This part records a search among 14 crystals of space group Cm for a formation energy of -1.161 eV/atom, within 0.100 eV/atom. Each candidate was calculated on its own with vdW-DF-C09 in SIESTA.

For reference, this table shows the mean nearest-neighbour distance of each candidate from earlier calculations.

```
candidate	mean nearest-neighbour distance (Å)
SiSn4Pb3	2.7898
Zr2TeSe2S	2.6487
MgZnCd2Se4	2.5441
MgZnCd2S4	2.4235
ScGa5N6	1.9675
MgZnCd2Te4	2.7384
AlGa5N6	1.9395
GaSb3Te2Se2S2	2.7320
InSbTe2S	2.8179
Al2In3N5	1.9811
Al2GaInO6	1.8674
YAl3PN3	1.9901
K4AgAuSbAs	2.9880
LaTi2SbO6	2.0409
```

Earlier results show that, among crystals of space group Cm, a larger mean nearest-neighbour distance mostly goes with a higher formation energy. This guided which candidate I tried next.

For the first candidate, InSbTe2S, I obtained -0.064 eV/atom. The result was above the target, so the next run was MgZnCd2S4, with its smaller mean nearest-neighbour distance of 2.4235 Å. It gave -0.971 eV/atom. Since the result was too high, the next candidate needed a smaller mean nearest-neighbour distance. I chose LaTi2SbO6, with 2.0409 Å, and got -2.932 eV/atom. After three runs, I stopped the search without a match. Judging from the results so far and the rule that guided the search, the wanted crystal should have a mean nearest-neighbour distance between 2.0409 Å and 2.4235 Å, but none of the untried candidates lies in that range. The closest result was that of MgZnCd2S4, at -0.971 eV/atom.